Searching crystals of the CdI2 type for a chosen band gap

Here the task was to find, among 14 crystals of the CdI2 type, a crystal with a band gap of 2.0 eV (tolerance 0.1 eV). We worked through them one by one with HSEsol calculations in VASP. The structures we used had already been relaxed with PBE+D3(BJ), a different method from the one used here.

The mean atomic mass of every candidate was already known and was listed as follows.

| candidate | mean atomic mass (u) |
|---|---|
| SnS2 | 60.9 |
| VBr2 | 70.2 |
| HfTe2 | 144.6 |
| HfSe2 | 112.1 |
| PtSe2 | 117.7 |
| VCl2 | 40.6 |
| TiSe2 | 68.6 |
| TiTe2 | 101.0 |
| ZrS2 | 51.8 |
| PtTe2 | 150.1 |
| HfS2 | 80.9 |
| ZrO2 | 41.1 |
| ZrSe2 | 83.1 |
| VI2 | 101.6 |

The choice was guided by earlier results for crystals of the CdI2 type, where those with a higher mean atomic mass mostly had a smaller band gap.

The first candidate was ZrO2, and its band gap came out as 5.5 eV.

Since the result was above the target, we moved to a higher mean atomic mass and took PtSe2 (117.7 u), which gave 0.0 eV.

Going by a straight line through the two latest results, we wanted a mean atomic mass near 89.8 u. That pointed to ZrSe2, with 83.1 u, which gave 0.6 eV.

That was too low, so the next crystal had a lower mean atomic mass. It was SnS2, with 60.9 u, and it gave 2.0 eV.

This was the crystal we wanted, so we stopped there.